The question is at which strain along the line at right angles to a shortest lattice vector under uniaxial stress the band gap of WMoSeS3 (single layer) reaches 2.333 eV, within 0.010 eV. I answered it with GLLB-SC calculations in GPAW 26.7.0. The crystal structures were relaxed beforehand with a different method, r2SCAN. Only -1.6, -0.8, 0, +0.8 and +1.6 % are available as settings for the runs, so intermediate values can't be checked directly.

First run: 0 %, giving 2.255 eV.

The value is below the target, but a single run doesn't show the direction. A second run at −1.6 % gives 2.337 eV.

That sits within the tolerance of the target, so no further runs are needed. Total: two runs.